We search 11 crystals that contain mercury for an effective electron mass of 0.33 mₑ within 0.02 mₑ, running PBE in CP2K on one candidate after another. Earlier calculations give the minimum direct gap of each candidate, as listed below.

| candidate | structure | minimum direct gap (eV) |
|---|---|---|
| MgCd2HgSe4 | Pmm2 | 0.4 |
| Zn4HgS5 | R3m | 0.8 |
| Sr2HgP2 | Ibam | 0.5 |
| ZnHgSiTe4 | I-4 | 1.2 |
| Li2HgGeO4 | C222_1 | 1.5 |
| Zn2Cd2HgS5 | R3m | 0.6 |
| ZnHgSiS4 | I-4 | 2.0 |
| Cd3HgS4 | P-4m2 | 0.6 |
| HgHF | half-Heusler | 1.3 |
| ZnHgS2 | P3m1 | 0.4 |
| ZrTa2HgO8 | Cm | 1.7 |

Earlier results for crystals that contain mercury show that a larger minimum direct gap mostly goes with a larger effective electron mass. This guides the choice of the next candidate.

Starting with Zn2Cd2HgS5, we obtain 0.09 mₑ.

Too low. The next choice is ZnHgSiTe4, with a larger minimum direct gap of 1.2 eV, and it returns 0.13 mₑ.

To raise the value, we pick a crystal with a larger minimum direct gap, ZrTa2HgO8 at 1.7 eV. It gives 0.78 mₑ.

Fitting a straight line to the last two points gives a minimum direct gap of roughly 1.4 eV. Of the remaining crystals, HgHF comes closest at 1.3 eV. It yields 0.24 mₑ.

The linear estimate from the last two results points to a minimum direct gap near 1.4 eV. We take Li2HgGeO4 (1.5 eV), the nearest of those left, and get 0.40 mₑ.

After five runs, the search stops with no hit. The rule that guides it points to a minimum direct gap from 1.3 eV to 1.5 eV, and the remaining candidates all lie outside that window. Li2HgGeO4 comes closest, with 0.40 mₑ.